### Search among crystals that contain zinc for a target formation energy

The search concerns 9 crystals that contain zinc, of which one with a formation energy of -1.0762 eV/atom (within 0.0300 eV/atom) is wanted. Each formation energy is calculated separately with LDA in CP2K 2026.2.

Values of the mean nearest-neighbour distance, obtained in earlier calculations, are given for each candidate in the following table.

| candidate | structure | mean nearest-neighbour distance (Å) |
|---|---|---|
| ZnCd2HgSe4 | Cm | 2.5211 |
| ZnCd5SeS5 | P2 | 2.4365 |
| MgZn2S3 | P3m1 | 2.3174 |
| ZnGa2SiAs4 | I-42m | 2.3833 |
| KZn9Co2 | P6/mmm | 2.4556 |
| Zn5Te4S | R3m | 2.5131 |
| Zn3CdSeS3 | P3m1 | 2.3413 |
| Zn2AlAgSO3 | Cm | 1.9344 |
| Zn2Cd2SeS3 | P3m1 | 2.3861 |

Earlier results for crystals that contain zinc indicate that a larger mean nearest-neighbour distance mostly comes with a higher formation energy, and the candidates are chosen with this in mind.

As the first candidate, ZnGa2SiAs4 is calculated, and its formation energy comes out as -0.2515 eV/atom. As the value is too high, Zn2AlAgSO3 is calculated next, its mean nearest-neighbour distance being smaller at 1.9344 Å. The result is -1.5606 eV/atom. This is too low, so a crystal with a larger mean nearest-neighbour distance is taken next: MgZn2S3, with 2.3174 Å. It gives -1.0858 eV/atom. The target value of -1.0762 eV/atom is reached with this crystal, after three runs in total.